**Finding the strain along [0001] under uniaxial stress at which In3As2P (P3m1) has a given mean nearest-neighbour distance**

Find the strain along [0001] under uniaxial stress for which the mean nearest-neighbour distance of In3As2P (P3m1) equals 2.623 Å, within 0.001 Å. The calculations use PET-OMat-S and run in UPET 0.3.1. Calculations are available only at -2, -1, 0, +1 and +2 %.

The first run is at 0 %. It gives 2.629 Å. We have a value that is too high. It is known that stretching a crystal usually moves its atoms apart. This points to −2 % as the next setting. That run gives 2.616 Å. By a linear estimate, the target is reached at about −0.9 %. We take −1 %, the nearest setting. The run gives 2.623 Å. This value is close enough to the target of 2.623 Å. The search stops here.